For BN (P6_3/mmc), the task is to locate the biaxial strain in the (0001) plane that gives a mean nearest-neighbour distance of 1.470 Å, with a tolerance of 0.003 Å. The runs are done with rev-vdW-DF2 in Quantum ESPRESSO. Runs exist for -1.5, 0, +1.5 and +3 % and for no other settings, so the question has to be answered on this grid.

The first run, at 0 %, gives 1.451 Å.

Our current result is too low. We know from physics that stretching a crystal usually moves its atoms apart. This points to +1.5 % as the next setting, and the calculation gives 1.472 Å.

With this value inside the tolerance, the search is complete after two runs.